**Among crystals that contain manganese: finding a crystal with a given net spin moment per atom**

Among 10 crystals that contain manganese, we looked for one with a net spin moment per atom of 0.92 μB, within 0.05 μB. The net spin moment per atom was calculated with AM05 in Quantum ESPRESSO, candidate by candidate. Before these calculations, the structures were relaxed with PBEsol. Each candidate had a density of states near the Fermi level from previous calculations. These values are listed below.

\begin{tabular}{lr}
\hline
candidate & DOS within 0.2 eV of the Fermi level (states/eV per atom) \\
\hline
MnCoTeSe (P3m1) & 0.845 \\
MnGaCo2 (Heusler) & 0.606 \\
Mn4Al5Ni (P4/mmm) & 0.518 \\
MnFe3 (P2/m) & 1.065 \\
Mn3Ni2PtSb3 (P3m1) & 0.252 \\
Ba2MnCu2Se2O2 (I4/mmm) & 0.355 \\
BaMn2As2 (I4/mmm) & 0.224 \\
MnCrTe2 (P-3m1) & 0.645 \\
Mn4Te3Se (P-6m2) & 0.879 \\
Mn4Al5Co (P4/mmm) & 0.478 \\
\hline
\end{tabular}

Earlier results for crystals that contain manganese showed a pattern. Those with a higher density of states near the Fermi level mostly had a larger net spin moment per atom. This guided the choice.

Ba2MnCu2Se2O2 was calculated first. The net spin moment per atom was 0.47 μB.

This was too low. We picked MnGaCo2, with a higher density of states near the Fermi level of 0.606 states/eV per atom. The result was 1.03 μB.

The linear estimate gave a density of states near the Fermi level of about 0.557 states/eV per atom. Mn4Al5Ni, at 0.518 states/eV per atom, was the nearest candidate left. Its result was 0.89 μB.

This was the one. It met the target of 0.92 μB, and the search ended after three runs.